This protocol describes a search for the biaxial strain in the (0001) plane at which the minimum direct gap of GaS (P-6m2) equals 1.004 eV within 0.050 eV. All runs use LDA in FLEUR. Structural relaxation was done beforehand, with PBE+D3(BJ). In this protocol, the allowed settings are fixed to -1.5, 0, +1.5 and +3 %. Intermediate settings cannot be run.

Run 1 is made at 0 %. Result: 1.372 eV. Too high. To learn the direction, we make a second run at +1.5 %, which yields 1.012 eV. This lies within the tolerance around the target of 1.004 eV, so the search ends after two runs.